# Finding the right biaxial strain in the (100) plane for a chosen band gap in ScPb2SbO6 (P4/mmm)

The goal is a band gap of 3.43 eV for ScPb2SbO6 (P4/mmm), give or take 0.01 eV. The question is what biaxial strain in the (100) plane gets there. We use HSE06 calculations in the unnamed code to find out. The crystal structures were relaxed beforehand with a different method, r2SCAN. Runs were possible at a fixed set of settings only. These were 0, +1.2, +2.4 and +3.6 %.

At +2.4 %, the calculation gives 3.26 eV. That is too low. One run does not show which way to go, so we try +1.2 %. It gives 3.34 eV. Fitting a straight line to the last two runs gives about -0.2 %. So the next run is at 0 %. It gives 3.43 eV. This is close enough to the target of 3.43 eV. The search stops after three runs.